This search looks for the biaxial strain in the (0001) plane that brings the volume per atom of AlN (wurtzite) to 10.319 Å³, to within 0.020 Å³, using MEAM in LAMMPS 22 Jul 2025. Because runs can only be performed at -1.2, 0, +1.2 and +2.4 %, the question comes down to choosing among these settings.

Starting at 0 %, the calculation returns 10.440 Å³. It is known that stretching a crystal usually gives it more volume. Since the value found so far is too high, the search shifts accordingly to -1.2 %, where the result is 10.311 Å³.

The result sits close enough to the target to count as a hit, and the search finishes after two runs. Judging by interpolation between the runs, exactly 10.319 Å³ lies at around -1.13 %.